Using PBE in GPAW 26.7.0, we calculate the maximum atomic spin moment of 13 crystals that contain chromium one by one until we find a maximum atomic spin moment of 0.54 μB within 0.06 μB. The crystal structures had been relaxed with PBEsol before these calculations. Before starting, it helps to collect what earlier calculations tell us about the density of states near the Fermi level of each candidate:

```
candidate	structure	DOS within 0.2 eV of the Fermi level (states/eV per atom)
Cr3PtTe3Se	P3m1	0.575
KCrAs	P4/nmm	0.832
ZrTi2CrN4	P2/m	0.484
HfCrCN	P4/mmm	0.443
Nb2Cr2C3	I4/mmm	0.902
TiCrN2	P4/mmm	0.340
CrAlFe2	Heusler	0.938
HfCrN2	P-6m2	0.486
CrSb2	Pnnm	0.541
CrWN2	P3m1	0.461
ZrCrCN	R3m	0.533
ZrCrCN	P4/mmm	0.450
ZnCr4SnC2	P-6m2	0.950
```

In earlier work on crystals that contain chromium, crystals with a higher density of states near the Fermi level mostly had a smaller maximum atomic spin moment. We rely on this trend, within crystals that contain chromium, to pick the next candidate.

1. We start with KCrAs and obtain 1.83 μB.
2. The value exceeds the target, so ZnCr4SnC2, with a higher density of states near the Fermi level of 0.950 states/eV per atom, comes next and gives 0.50 μB.

We have found the crystal we were looking for, after two runs.